Aim: the thickness of a film with (110) faces that brings the band gap of InAs (zinc blende) to 0.33 eV, within 0.06 eV. Method: LDA in GPAW. All structures used here had first been relaxed with r2SCAN. I can run the calculations only at the following settings: 4.3, 8.6, 12.9 and 17.2 Å.

My first calculation is at 4.3 Å, with a result of 1.52 eV. I began at the extreme setting of the range. That result was above the target, which leaves only the settings on one side. With 8.6 Å I get 0.83 eV. Moving in the same direction, I run next at 17.2 Å and obtain 0.33 eV. That meets the target of 0.33 eV within the tolerance, and the search ends after three runs.